This page follows a search among 11 crystals that contain silver for an effective electron mass of 0.31 mₑ, within 0.02 mₑ. Each candidate gets its own r2SCAN calculation in VASP 6.6.1. Previous calculations supply the band gap for all candidates. We list them here.

```
candidate        structure  band gap (eV)
ScAgF4                R-3m          2.858
Li2AgBi               Cmcm          0.378
YAgSe2          P2_12_12_1          1.572
GaCd2AgS4            I-42m          1.427
LiAl2AgO4            P-6m2          2.485
Al3GaAg4S8              C2          2.225
K5AgSe3              P-62m          1.437
Mg4Ga2Ag2Se3S5          P1          2.371
AlInAg2W4O16            P2          2.293
Ag4WMoO8             F-43m          2.204
Ag2HgSiTe3Se            Cm          0.448
```

For crystals that contain silver, earlier results link a larger band gap to a larger effective electron mass in most cases, and we pick candidates accordingly.

Our first calculation, for Li2AgBi, yields 0.20 mₑ. Too low, so we pick Ag2HgSiTe3Se, with a larger band gap of 0.448 eV, and get 0.11 mₑ. Contrary to the rule of thumb, the value for Ag2HgSiTe3Se lies further off, so the band gap is not the whole story. Since the value is too low, we try GaCd2AgS4, which has a larger band gap (1.427 eV). It gives 0.16 mₑ. We need a higher result, so we take YAgSe2, with a larger band gap of 1.572 eV. The calculation gives 0.75 mₑ. We need a lower result, so we take K5AgSe3, with a smaller band gap of 1.437 eV. The calculation gives 0.30 mₑ. That makes this crystal the one we want, and we stop here.